This section describes a search for the strain along [100] under uniaxial stress that brings the mean nearest-neighbour distance of SiGeSn2 (Cm) to 2.5598 Å, within a tolerance of 0.0006 Å. All runs used PET-OMat-S in UPET. The setting can take only the values -0.8, 0, +0.8 and +1.6 %, and no other values were available for the calculations.

The first run, at +1.6 %, gives 2.5641 Å. Our value is too high. We know that stretching a crystal usually moves its atoms apart, so the next setting to try is 0 %, and it yields 2.5558 Å. A straight line through the last two runs reaches the target at about +0.77 %. The nearest available setting is +0.8 %, which gives 2.5599 Å. That result lies within the tolerance, so the search stops after three runs.